Using PBEsol in VASP, we search for the biaxial strain in the (001) plane at which MgGa2O4 (spinel) has a mean nearest-neighbour distance of 1.966 Å, to within 0.001 Å. Calculations are available only at -3, -2, -1 and 0 %.

At 0 %, the first calculation yields 1.981 Å. The value so far is too high. Since stretching a crystal usually moves its atoms apart, the next run used −1 %, which gave 1.973 Å.

From the last two runs, a linear estimate puts the target at about −1.9 %. The closest available setting is −2 %, which gives 1.966 Å. This result lies within the tolerance, which ends the search after three runs.